Locating the biaxial strain in the (001) plane at which Y2C2N4O (C2/c) reaches a set volume per atom

We search for the biaxial strain in the (001) plane that brings the volume per atom of Y2C2N4O (C2/c) to 12.61 Å³, allowing 0.01 Å³, using MACE-MPA-0 in MACE. We can run the calculation at -0.5, 0, +0.5 and +1 %, but not at any other setting.

A first run at -0.5 % yields 12.53 Å³.

The value so far is too low. Since stretching a crystal usually gives it more volume, the next run moves to 0 %. It gives 12.61 Å³. With this, the target is met and the search is complete.